The search covers 12 crystals that contain potassium. Its aim is a band gap of 3.2 eV, within 0.1 eV. Each step is one calculation with PBE in Quantum ESPRESSO 7.5.

Each candidate has a formation energy from earlier calculations. These values are collected in the table.

```
candidate      structure  formation energy (eV/atom)
KLiH2O2             Amm2                     −1.2620
KLiO        half-Heusler                     −1.0406
K3PSe2S2            Fmm2                     −0.9331
KTiCuN2            P-4m2                     −0.5628
K4Br3Cl            Pm-3m                     −1.8754
CsK3Se6               Cm                     −0.8125
KLiTa2O6             R3m                     −2.6387
K2AuBi              Cmcm                     −0.4354
Cs2KScV2O8          P3m1                     −2.5529
KPb2PCl2           P-6m2                     −0.9385
KNaLi2Se2           P4mm                     −1.1810
K2TlAuI6          P4/mmm                     −0.7888
```

This search draws on earlier results for crystals that contain potassium. In those, the band gap was mostly smaller when the formation energy was higher. The next candidate is chosen accordingly.

The calculation for KTiCuN2 comes first. Its band gap is 1.0 eV. The target is higher. Hence K4Br3Cl is tried, whose formation energy is lower at −1.8754 eV/atom. Its value is 4.5 eV. The linear estimate from the last two results is a formation energy of roughly −1.3879 eV/atom. KLiH2O2, with −1.2620 eV/atom, is the closest of those left, and its result is 3.1 eV. This is the crystal sought. The search stops after three runs.